Crystals that contain tin: selection of a candidate by transverse speed of sound

The question addressed is which of 15 crystals that contain tin reaches a transverse speed of sound of 2.53 km/s, within 0.10 km/s. The transverse speed of sound is obtained candidate by candidate from r2SCAN calculations in VASP. For all candidates, the mean atomic mass is available in advance, as shown below.

```
candidate    structure  mean atomic mass (u)
SnO          rock salt                  67.4
Pt3Sn       Cu3Au type                 176.0
K2SnCl6          Fm-3m                  45.5
SiGe2Sn          P-4m2                  73.0
TiRu2Sn        Heusler                  92.2
SiGe4Sn3         P-43m                  84.3
Si2SnC3         P6_3mc                  35.2
SnSF2           P4/mmm                  47.2
Al3Ni4Sn         Im-3m                  54.3
SnSiO4            Cmmm                  35.1
MgNi2Sn        Heusler                  65.1
HfSiGeSnO8        Pmmm                  43.8
SiSn3            P-4m2                  96.1
Mg2SiSnAs4         I-4                  61.9
CsSn2AsBr2       P-6m2                 100.8
```

Among crystals that contain tin, a higher mean atomic mass has in earlier results mostly gone with a lower transverse speed of sound, and the selection is guided accordingly.

1. The search begins with CsSn2AsBr2, which gives 1.56 km/s.
2. As the result falls short of the target, the next candidate should have a lower mean atomic mass. SiGe2Sn, at 73.0 u, is chosen and yields 3.10 km/s.
3. The last two results, joined by a straight line, point to a mean atomic mass of about 83.3 u. Calculation for the nearest remaining candidate, SiGe4Sn3 with 84.3 u, returns 2.78 km/s.
4. A straight line through the last two results puts the target at a mean atomic mass of about 93.1 u. Of the remaining candidates, TiRu2Sn comes closest, at 92.2 u, and gives 3.47 km/s.
5. With TiRu2Sn, the result moves in the opposite direction to that suggested by the rule of thumb. The mean atomic mass is clearly not all that counts, and the search continues with the remaining candidates. As the result exceeds the target, the next candidate should have a higher mean atomic mass. SiSn3, at 96.1 u, is chosen and yields 2.48 km/s.

This crystal therefore meets the target of 2.53 km/s, and the search concludes after five runs.